Mg3Zn2CdO6 (P3m1): finding the right strain along [11-20] under uniaxial stress for a target transverse strain

Task: tune the strain along [11-20] under uniaxial stress until Mg3Zn2CdO6 (P3m1) has a transverse strain of -0.278 %, within 0.040 %. All runs are SevenNet-l3i5 in SevenNet 0.13.0. The available settings are limited to -1, -0.5, +0.5 and +1 %, and the answer must be sought among these.

Starting point -1 %, result 0.350 %.

With the value too high and knowing that a crystal that is stretched in one direction usually shrinks across it, we step over to -0.5 %. That run gives 0.177 %.

From a straight line through the two latest results, the target should be near +0.82 %. At +1 %, the closest option, the result is -0.358 %.

Since -0.5 % and +1 % bracket the target, +0.5 % is next. Result: -0.176 %.

No setting hits the target. +0.5 % and +1 % are neighbours and their results bracket -0.278 %, yet both miss the tolerance. Best of the two is +1 % with -0.358 %. Interpolating linearly, the target would be reached at about +0.78 %.